Calculations with SevenNet-l3i5 in SevenNet are made one candidate at a time to find which of 15 crystals that contain sulfur has a density of 4.9 g/cm³, within 0.1 g/cm³. The mean atomic mass of each candidate is already known and is listed below.

| candidate | mean atomic mass (u) |
|---|---|
| Sn3Se2S (Cmmm) | 91.0 |
| Zn3SnS4 (Cmmm) | 55.4 |
| GePb5Se2S4 (C2/m) | 116.2 |
| Al3Te2S (P-3m1) | 61.4 |
| Ta2S5 (Cmmm) | 74.6 |
| InAgS2 (I-42d) | 71.7 |
| Hg6Se5S (R3) | 135.9 |
| ZrHf2SnS8 (R3m) | 68.6 |
| Mg2Cd2SeS3 (P3m1) | 56.1 |
| Ag4Sb4Se7S (R3m) | 94.0 |
| TiSnS4 (Imma) | 49.1 |
| Sn2SN2 (Immm) | 59.5 |
| FeRuS4 (P2/m) | 47.5 |
| Cu2SnS3 (Imm2) | 57.0 |
| LaCuS2 (R-3m) | 66.6 |

In earlier results for crystals that contain sulfur, the density is mostly higher when the mean atomic mass is higher. This relation is used to select the next candidate.

First, Hg6Se5S is calculated. Its density is 7.5 g/cm³. Since the value exceeds the target, a crystal with a lower mean atomic mass is chosen next. This is InAgS2, at 71.7 u, which gives 4.7 g/cm³. A linear estimate based on the last two results points to a mean atomic mass of about 76.3 u, and Ta2S5, the nearest remaining candidate at 74.6 u, yields 4.9 g/cm³. The search ends here, since this crystal meets the target within the tolerance.